For B2PN (R3m), the biaxial strain in the (0001) plane giving a band gap of 1.01 eV within 0.02 eV is located by calculations with HSE06@PBE in GPAW. The calculations used structures previously relaxed with PBE. Runs can be performed at -0.75, 0, +0.75 and +1.5 %, and at no other setting.

The search starts at 0 %, with a result of 1.15 eV.

Being too high, and with the direction not yet known from one run, the result calls for a second run at +0.75 %. This gives 1.27 eV.

The linear estimate from the last two runs is about −0.87 %. The run is made at −0.75 %, the nearest available setting, and gives 1.02 eV.

The result agrees with the target of 1.01 eV within the tolerance, so no further runs were made.